# Searching crystals of space group Cm that contain nitrogen for a wanted band gap

The question was which of 10 crystals of space group Cm that contain nitrogen had a band gap of 2.857 eV, within 0.100 eV. We calculated the band gap one candidate at a time, with LDA in SIESTA. We did not relax the structures here. That had been done earlier with PBEsol.

We already had the mean atomic mass of all candidates. Here it is.

| candidate | mean atomic mass (u) |
|---|---|
| Zr2Nb3SiCN3 | 54.33 |
| GaAl3N4 | 25.84 |
| Zr2Nb3C2N3 | 52.72 |
| Y3ScGa2N6 | 44.60 |
| YSc3InN5 | 40.86 |
| Al5Ga2InN8 | 31.33 |
| AlGaInN3 | 42.26 |
| YSc2In3N6 | 50.61 |
| Al2B3PN4 | 17.34 |
| GaInN2 | 53.14 |

We relied on a trend seen in crystals of space group Cm that contain nitrogen. Where the mean atomic mass was higher, the band gap was mostly smaller. The next candidate was picked on that basis.

The search began with AlGaInN3, which gave 1.507 eV.

The value fell short, so we moved to a lower mean atomic mass. GaAl3N4, at 25.84 u, gave 3.655 eV.

A linear estimate placed the target at a mean atomic mass of about 31.94 u. Among the remaining crystals, Al5Ga2InN8 was closest at 31.33 u. It came out at 2.897 eV.

This was the one. It met the target of 2.857 eV, and the search ended after three runs.